The task is to find, among 8 crystals that contain strontium, a crystal whose Young's modulus is 44 GPa to within 2 GPa. Each candidate is calculated separately using GPAW with r2SCAN. The table below gives the mean nearest-neighbour distance of each candidate, as known from earlier calculations.

```
candidate     structure  mean nearest-neighbour distance (Å)
BaSr3S4           Pm-3m                                 3.08
SrPt2       cubic Laves                                 2.93
SrAlGeH            P3m1                                 2.12
SrS           rock salt                                 3.02
SrScGeH           P-6m2                                 2.47
Cs3Sr        Cu3Au type                                 5.17
SrGa2            P6/mmm                                 2.82
Sr2Si      antifluorite                                 3.30
```

Earlier results for crystals that contain strontium indicate that the Young's modulus tends to be lower when the mean nearest-neighbour distance is larger, so I chose candidates with this in mind.

The first candidate is SrS, with a Young's modulus of 86 GPa. Above target, so the next candidate is Sr2Si, with a larger mean nearest-neighbour distance of 3.30 Å. It gives 49 GPa. The value is above the target. I therefore chose Cs3Sr, with its larger mean nearest-neighbour distance of 5.17 Å, and got 3 GPa. After three runs, I have not found the crystal I was looking for. From the results so far and the rule behind the search, it should have a mean nearest-neighbour distance between 3.30 Å and 5.17 Å, but none of the candidates I have not yet tried falls in that range. The closest result was that of Sr2Si, at 49 GPa.